## Setting the lattice parameter a of TiO2 (rutile) through the share of Ti replaced by Sn

Calculations with rigid-ion Morse in LAMMPS 22 Jul 2025 are used to find the share of Ti replaced by Sn that brings the lattice parameter a of TiO2 (rutile) to 4.67 Å, within 0.01 Å. Calculations are available only at the following settings: 0, 25, 50, 75 and 100 %.

The run at 75 % comes first and gives 4.72 Å. The result lies above the target, and one run cannot show which way to move. The run at 25 % gives 4.62 Å.

A linear estimate from the last two runs points to about 50 %. The closest setting available is 50 %, which gives 4.67 Å. The target of 4.67 Å is thus met within the tolerance, and the search stops here.